Among 11 crystals of space group P4/nmm, one with a shear modulus of 16.9 GPa (tolerance 1.0 GPa) is sought. Each candidate is calculated in turn with PET-OMat-S in UPET.

Earlier calculations give the volume per atom of each candidate:

\begin{tabular}{lr}
\hline
candidate & volume per atom (Å³) \\
\hline
ZrBrCl & 23.961 \\
LaMgBN & 15.864 \\
LiBeSb & 17.967 \\
LaFeBiO & 21.221 \\
LaZn2AlAs & 20.742 \\
CoAg & 14.429 \\
NaAgSe & 22.377 \\
KMgBi & 34.769 \\
NiPd & 13.111 \\
NaMgSb & 27.958 \\
ThAs2 & 24.271 \\
\hline
\end{tabular}

Among crystals of space group P4/nmm, a larger volume per atom has mostly gone with a lower shear modulus in earlier results, and the choice follows this. First: LaFeBiO, giving 20.9 GPa. To come down, the search turns to a larger volume per atom: NaAgSe (volume per atom 22.377 Å³) yields 16.7 GPa. So this crystal is the one sought.